Using PBEsol in Quantum ESPRESSO 7.5, I looked for the pressure that brings the elastic constant C33 of HfO2 (P4_2/nmc) to 384 GPa, to within 4 GPa. I should say that runs are possible at 0, 2.5, 5 and 7.5 GPa and at nothing in between.

The first setting tried was 0 GPa, and it gave 337 GPa.

Next comes 2.5 GPa, with a result of 363 GPa. The reason for this choice is that the first run, at an end of the available settings, gave a value that was too low, which leaves only one side open.

A straight line through the last two runs reaches the target at about 4.5 GPa. The nearest setting available is 5 GPa, which gave 387 GPa.

That meets the target within the tolerance, so there was no need to go further. In all, the search used three runs.